### The maximum gap near the Fermi level of point defects in crystals that contain barium and the search for a given value

Which of 15 point defects in crystals that contain barium has a maximum gap near the Fermi level of 1.979 eV, within 0.200 eV? To find out, I calculated the maximum gap near the Fermi level of the candidates one at a time with PBEsol in GPAW.

The following table gives the change in volume per atom of the candidates, taken from earlier calculations.

```
candidate,crystal structure,defect,change in volume (%)
BaZr2PbO6,Pmm2,8.33% F,1.33
Ba2ZrSnO6,P4/mmm,"P-doped, cell of 40 atoms",3.77
Ba2BrClF2,P4mm,"Se-doped, cell of 24 atoms",1.27
BaNa4S2I2,P4/mmm,12.5% Te,-0.49
BaS,I4/mmm,"25% Sb, +1% biaxial strain in the (001) plane",3.85
Ba2ZrHfO6,P4/mmm,16.7% N,1.89
BaCu2S2,I4/mmm,"Cs-doped, cell of 25 atoms",1.71
Ba2TeS,R-3m,"14.3% As, −0.75% biaxial strain in the (0001) plane",0.49
BaSrCl4,P4/mmm,12.5% Cs,1.23
BaCa2S3,P-3m1,"As-doped, cell of 24 atoms",1.48
BaAg2S2,C2/m,"8.33% As, −3% biaxial strain in the (10-10) plane",0.50
BaCl2,fluorite,"Y-doped, cell of 24 atoms",-3.78
BaGa4Se7,Pc,"S-doped, cell of 24 atoms",-1.14
Ba2PbO4,I4/mmm,12.5% Cl,16.16
BaIF,P4/nmm,25% S,-2.01
```

Earlier results for point defects in crystals that contain barium show that those with a larger change in volume per atom mostly have a smaller maximum gap near the Fermi level. I used this to guide the choice of candidates.

The first candidate was BaS with 25% Sb, for which the maximum gap near the Fermi level came out as 0.658 eV. That is too low, so I took a crystal with a smaller change in volume per atom next: Ba2TeS with 14.3% As, with a change in volume per atom of 0.49 %. It gave 1.034 eV. The result being too low, the next candidate was BaIF with 25% S, which has a smaller change in volume per atom (-2.01 %). It gave 3.246 eV. The last two results, taken on a straight line, point to a change in volume per atom of about -0.58 %. With -0.49 %, BaNa4S2I2 with 12.5% Te comes nearest of the remaining candidates, and its result was 2.035 eV. This crystal is therefore the one sought, found after four runs.